Goal: a mean nearest-neighbour distance of 2.6131 Å for TiTaSiGe (Pmmm), within 0.0008 Å, by varying the biaxial strain in the (001) plane. All runs use MACE-MPA-0 in MACE. Calculations can be run at -2, -1, 0, +1 and +2 % and at no other settings.

Starting at +2 %, the result is 2.5976 Å.

The first run was made at an end of the range, and its value falls short of the target. This leaves settings on one side only, and 0 %, run next, gives 2.6049 Å.

From a straight line through the last two results, the target lies near -2.2 %. At -2 %, the closest available setting, the result is 2.6133 Å.

This is within the tolerance, so the search ends.